At what pressure does the lattice parameter a of LaScO3 (P3m1) reach 3.67 Å, within 0.01 Å? Calculations with r2SCAN in VASP 6.6.1 answer the question. The calculations could be run only at 0, 4, 8 and 16 GPa.

A first run at 0 GPa returns 3.70 Å. So far the value is too high. Physics tells us that pressure usually shortens the lattice parameters. That points the search toward 8 GPa. The run there gives 3.65 Å.

A linear estimate from the last two runs puts the target near 4.8 GPa. We run at 4 GPa, the nearest setting. The result is 3.67 Å. It lies within the tolerance of the target. No further run is needed.